The task is to find the strain along [110] under uniaxial stress at which the transverse strain of BaLi2Ta2O7 (I4/mmm) reaches 0.64 %, within 0.06 %, using PBEsol calculations in VASP. Runs are possible at -1.5, -0.75, +0.75 and +1.5 % only, so the answer has to be one of these settings.

Starting at −0.75 %, the calculation gives 0.30 %. With the value too low, the choice of the next setting follows from the fact that a crystal that is stretched in one direction usually shrinks across it. It is −1.5 %, with a result of 0.60 %. That result lies close enough to 0.64 %, so no further run is needed.